Identification of a crystal with a prescribed ionisation energy among films that contain antimony

The task is to identify which of 11 films that contain antimony has an ionisation energy of 3.9 eV within 0.1 eV. Candidates are calculated one after another with r2SCAN, using the unnamed plane-wave code. The structures used here were obtained from a previous relaxation with PBEsol.

The band gap of each candidate, known from earlier calculations, is listed in the following table.

| candidate | crystal structure | film | band gap (eV) |
|---|---|---|---|
| Ga3InSb2AsP(010) | Cm | 6.3 Å | 0.35 |
| Al3SbAsP(010) | Cm | 4.1 Å | 2.11 |
| In2SbAs(11-20) | R3m | 4.5 Å | 1.56 |
| SrCaCd4Sb4(010) | C2/m | 4.7 Å | 1.56 |
| GaInSbAs(11-20) | P3m1 | 10.7 Å | 1.14 |
| ScNiSb(110) | half-Heusler | 14.9 Å | 0.15 |
| PaSb2(100) | – | 9 Å, Sb at the surface | 0.18 |
| Ga3InSbAs3(010) | Cm | 10.4 Å | 0.92 |
| SrZn2Sb2(11-20) | P-3m1 | 6.7 Å | 0.67 |
| GaInSb2(11-20) | P3m1 | 4.5 Å | 1.49 |
| AlIn2SbP2(100) | Imm2 | 10.5 Å | 0.95 |

Earlier results for films that contain antimony show that those with a larger band gap mostly have a higher ionisation energy. This was used to guide the choice of candidates.

A first calculation is performed for Ga3InSbAs3(010) and yields an ionisation energy of 5.0 eV. With the result above the target, ScNiSb(110) is selected next for its smaller band gap of 0.15 eV. This yields 3.9 eV. As this value lies within the tolerance of the target, the search among the crystals was concluded with this candidate.